## The effective hole mass of crystals of space group P3m1: locating a target value

The question to be answered is which of 9 crystals of space group P3m1 has an effective hole mass of 0.21 mₑ, within 0.01 mₑ. The effective hole mass is calculated for one candidate at a time with HSE06 in the unnamed code. Earlier calculations give the minimum direct gap of the candidates, which is tabulated below.

```
candidate    minimum direct gap (eV)
Al2Ga4As3P3                      1.8
MgZrN2                           4.2
AlAgS2                           2.9
Al6SbAs4P                        1.3
MgCdS2                           3.0
Al2GaSbAs2                       0.7
MgHgS2                           1.7
HfCdN2                           2.2
ZrZnN2                           4.0
```

Among crystals of space group P3m1, a larger minimum direct gap has mostly been found to go with a larger effective hole mass. The choice of candidates is guided accordingly. The first candidate chosen is ZrZnN2. Its effective hole mass is calculated as 0.46 mₑ. The value lies above the target. A candidate with a smaller minimum direct gap is therefore needed, and HfCdN2, with 2.2 eV, is calculated, giving 0.40 mₑ. As the result is too high, Al2GaSbAs2 is taken next, its minimum direct gap of 0.7 eV being smaller. The calculation gives 0.21 mₑ. The crystal sought has thus been found, after three runs.